Matching a desired effective hole mass across crystals of three elements

To find which of 9 crystals of three elements reaches an effective hole mass of 0.483 mₑ within 0.050 mₑ, the candidates are calculated one after another with GPAW at the PBEsol level. All crystals were first relaxed at the HSE06 level, and these structures were then used throughout. The table below lists the minimum direct gap of each candidate, taken from earlier calculations.

| candidate | minimum direct gap (eV) |
|---|---|
| B2AsP (P-4m2) | 0.895 |
| B2SbAs (P-4m2) | 0.510 |
| InAsO3 (R3m) | 2.838 |
| AuSbTe (C2/c) | 0.467 |
| Bi2SeO2 (I4/mmm) | 1.371 |
| GaAsO3 (R3m) | 3.026 |
| SrB2C2 (I4/mcm) | 0.485 |
| Ag2SiSe3 (Cmc2_1) | 0.724 |
| BeGeN2 (I-42d) | 3.293 |

For crystals of three elements, earlier results show that the minimum direct gap and the effective hole mass mostly rise together, with a larger minimum direct gap usually coinciding with a larger effective hole mass, and the search made use of this.

The first candidate is InAsO3, whose effective hole mass comes out as 2.124 mₑ. Too high a result leads next to AuSbTe, whose minimum direct gap of 0.467 eV is smaller, and the calculation gives 0.178 mₑ. The linear estimate points to a minimum direct gap of about 0.839 eV, and among the crystals still available B2AsP, at 0.895 eV, lies closest. It gives 0.260 mₑ. The value lies below the target, which points to a candidate whose minimum direct gap is larger. For Bi2SeO2, with 1.371 eV, the result is 0.485 mₑ. The crystal thus satisfies the requirement, and the search concluded after four runs.